**Finding the strain along [100] under uniaxial stress that gives V2MoO8 (Cmm2) a target mean nearest-neighbour distance**

The aim of this search is to find the strain along [100] under uniaxial stress at which the mean nearest-neighbour distance of V2MoO8 (Cmm2) reaches 1.7255 Å, within 0.0008 Å. Each run is an r2SCAN calculation in the unnamed plane-wave code. Runs are available only at the following settings: -1, 0, +1 and +2 %.

The starting point is 0 %, and the result there is 1.7193 Å.

Because stretching a crystal usually moves its atoms apart, and the value so far is too low, the workflow moves to +2 %. This run gives 1.7270 Å.

The runs at 0 % and +2 % bracket the target. A run at +1 %, which lies between them, gives 1.7231 Å.

Since +1 % and +2 % are neighbours among the available settings and their results bracket 1.7255 Å without either being within the tolerance, no setting satisfies the search. The best available is +2 %, at 1.7270 Å. Linear interpolation gives about +1.6 % for the target.